At which pressure does the mean nearest-neighbour distance of SnP3 (R-3m) reach 2.334 Å, within 0.002 Å? We answer this with calculations using PET-MAD-S 1.6 in UPET. One practical point before we go on: calculations can be done only at 0, 2, 4 and 8 GPa.

Our first run is at 4 GPa. It gives 2.324 Å.

So far the value is too low. Here some physics helps: pressure usually brings the atoms closer together. Following that, we try 0 GPa and get 2.342 Å.

The linear estimate from the last two runs is about 1.8 GPa. The closest setting we can use is 2 GPa, which gives 2.333 Å.

Good, that lies within the tolerance of the target value. The search ends here.

The runs described so far are gathered in the table below, from first to last.

| pressure (GPa) | mean nearest-neighbour distance (Å) |
|---|---|
| 4 | 2.324 |
| 0 | 2.342 |
| 2 | 2.333 |